## Locating a specified Young's modulus among crystals of space group I-42d that contain antimony

Among 9 crystals of space group I-42d that contain antimony, one with a Young's modulus of 64 GPa, within 2 GPa, is sought. Calculations use PBEsol in VASP, one candidate per run.

Known mean nearest-neighbour distances of the candidates, from earlier calculations, are as follows.

| candidate | mean nearest-neighbour distance (Å) |
|---|---|
| BeSnSb2 | 2.5382 |
| Ga2SbP | 2.4367 |
| NaSbN2 | 2.1133 |
| CuSbN2 | 2.0442 |
| CdSnSb2 | 2.8055 |
| ZnSnSb2 | 2.6760 |
| GaAlSb2 | 2.6549 |
| InAlSb2 | 2.7090 |
| CdSiSb2 | 2.6428 |

Among crystals of space group I-42d that contain antimony, mean nearest-neighbour distance and Young's modulus mostly move in opposite directions in earlier results: a larger mean nearest-neighbour distance goes with a lower Young's modulus. The search uses this.

Ga2SbP is calculated first. Its Young's modulus is 102 GPa. To bring the value down, a crystal with a larger mean nearest-neighbour distance is taken: CdSnSb2, at 2.8055 Å. Its result is 48 GPa. A straight line through the last two results places the target at a mean nearest-neighbour distance of about 2.6962 Å. Of the remaining candidates, InAlSb2 is nearest, at 2.7090 Å, and gives 63 GPa. This crystal satisfies the requirement, so no further candidates are checked. Total: three runs.